The question is which strain along [001] under uniaxial stress brings the density of Ba2MgWO6 (Fm-3m) to 6.972 g/cm³, within 0.005 g/cm³. Each run uses MACE-MPA-0 in MACE. Available settings for runs: -4.5, -3, -1.5 and 0 %, and none in between.

The search starts at 0 % and gets 6.902 g/cm³.

The current value is too low. As stretching a crystal usually lowers its density, the search steps to -1.5 % and obtains 6.939 g/cm³.

On a straight line through the last two points, the target lies at about -2.8 %. A run at the nearest setting, -3 %, gives 6.975 g/cm³.

That meets the target of 6.972 g/cm³ within tolerance. The search stops here, after three runs.